Finding the pressure that gives MgGeO2 (C2/m) a chosen density

For MgGeO2 (C2/m), the task is to locate the pressure that gives a density of 4.4 g/cm³, with a tolerance of 0.1 g/cm³. The runs are done with rev-vdW-DF2 in VASP 6.6.1. It is worth keeping in mind that the runs are limited to a fixed set of settings, namely 0, 5, 10 and 20 GPa.

The search begins at 10 GPa, where the value is 4.9 g/cm³.

Our current result is too high. We know from physics that pressure raises the density. This points to 0 GPa as the next setting, and the calculation gives 4.4 g/cm³.

This agrees with the target within the tolerance, which concludes the search.